**Finding the shear strain between [1-100] and [0001] that gives Ti3Pt3Si2Ge (P-6) a chosen mean nearest-neighbour distance**

The question is at which shear strain between [1-100] and [0001] the mean nearest-neighbour distance of Ti3Pt3Si2Ge (P-6) reaches 2.476 Å, within 0.001 Å. Calculations with MACE-MPA-0+D3(BJ) in MACE are used to answer it. No settings other than 0, +1.12, +2.25 and +3.38 % can be run.

Starting at 0 %, the calculation returns 2.484 Å. The first run used an extreme setting, and its value was too high. Only settings on one side therefore remain. The next run uses +2.25 %. It gives 2.476 Å. This result is within the tolerance. No further run is needed.